This section traces a search for the biaxial strain in the (0001) plane at which the volume per atom of LaMg2Ni9 (R-3m) equals 13.809 Å³, within 0.020 Å³, based on PET-OMat-S calculations performed in UPET 0.3.1. It should be kept in mind that the calculations were restricted to -1, -0.5, 0, +0.5 and +1 %.

Starting at 0 %, the result is 13.644 Å³. The current value is too low, and the physics offers a clear guide here: stretching a crystal usually gives it more volume. Following this, the search turns to +1 %, where the value is 13.822 Å³. The value falls within the tolerance, and the search stops here, having used two runs. To reach exactly 13.809 Å³, an interpolation between the runs suggests a setting of about +0.927 %.